# Searching crystals of space group Cmmm that contain oxygen for a target band gap

The question here is which of 12 crystals of space group Cmmm that contain oxygen has a band gap of 1.896 eV, within 0.090 eV. The band gap is calculated with AM05 in SIESTA, one candidate at a time. Before these calculations, all structures had been relaxed with PBE. Each candidate's mean atomic mass is known in advance and appears in the table below.

```
candidate   mean atomic mass (u)
La2TiAl3O9                    37
Zr2HfSiO8                     43
La2ScAl3O9                    37
NbVO4                         35
La2LuAl3O9                    45
VGaO4                         31
VAlO4                         24
TiVO4                         27
Zr2TiSiO8                     32
SnSiO4                        35
VInO4                         38
SiGe3O8                       31
```

Among crystals of space group Cmmm that contain oxygen, a higher mean atomic mass has mostly gone with a larger band gap in earlier results. We use this to pick the next candidate. For the first candidate, TiVO4, the band gap comes out as 0.000 eV. Too low. Moving to a higher mean atomic mass, the search takes Zr2HfSiO8, at 43 u, which returns 2.292 eV. Drawing a straight line through the last two results, we expect the target near a mean atomic mass of 40 u. VInO4, with 38 u, is the nearest remaining candidate and gives 0.500 eV. No candidate was found. Going by the results collected and the rule used to choose candidates, a crystal that meets the target would have a mean atomic mass between 38 u and 43 u. None of the candidates still untried falls there. The best result, 2.292 eV, belongs to Zr2HfSiO8.